This search asks which biaxial strain in the (010) plane gives SnSiO4 (Cmmm) an electronic permittivity of 4.04, to within 0.01. Each step is a PBEsol calculation in VASP. Only the settings -1.5, -0.75, 0, +0.75 and +1.5 % are available for calculation.

The search opens at -0.75 % with a result of 4.02.

We are below the target but cannot yet tell which way to move, so the next run uses 0 % and returns 4.08.

Neither -0.75 % nor 0 % hits the target within the tolerance, although these neighbouring settings bracket 4.04. The closest result belongs to -0.75 %, at 4.02. Drawing a straight line between the two gives an estimate of about -0.50 % for where the target lies.